For Hf2Ti3N5 (R-3m), we look for the strain along [0001] under uniaxial stress that brings the density to 8.96 g/cm³, allowing a deviation of 0.01 g/cm³, and we do so by running PET-OMat-S calculations in UPET. The calculations, however, can be carried out only at 0, +0.8, +1.6 and +2.4 %, so any answer has to come from among these settings.

The search opens with a run at 0 %, which gives 9.05 g/cm³. We know that stretching a crystal usually lowers its density. With the current value too high, this points us toward +0.8 %, and the run there gives 9.02 g/cm³. If we draw a straight line through the last two results, it meets the target at roughly +2.40 %. We therefore run at +2.4 %, the closest setting available, and obtain 8.96 g/cm³. The result therefore lies close enough to the target of 8.96 g/cm³, and we stop after three runs.